This memo sets out a search for the biaxial strain in the (001) plane giving Si3Sn (P-4m2) a minimum optical phonon frequency of 109.36 cm⁻¹ within 0.50 cm⁻¹, using PBE calculations in CP2K 2026.2. The settings that can be calculated are -3, -1.5, 0, +1.5 and +3 %. Values in between cannot be run.

A first calculation at 0 % yields 105.31 cm⁻¹.

The value is below the target. With only one point the direction is unknown, so we tried −3 %, which gives 99.37 cm⁻¹.

The last two runs, joined by a straight line, point to about +2.0 %. The run at +1.5 %, the nearest available, gives 107.49 cm⁻¹.

A straight line through the last two runs suggests +2.5 %. The nearest setting that can be used is +3 %, giving 109.04 cm⁻¹.

The value falls within tolerance, which concludes the search after four runs.

For reference, all runs are tabulated below in chronological order.

| strain (%) | min. optical phonon at Γ (cm⁻¹) |
|---|---|
| 0 | 105.31 |
| −3 | 99.37 |
| 1.5 | 107.49 |
| 3 | 109.04 |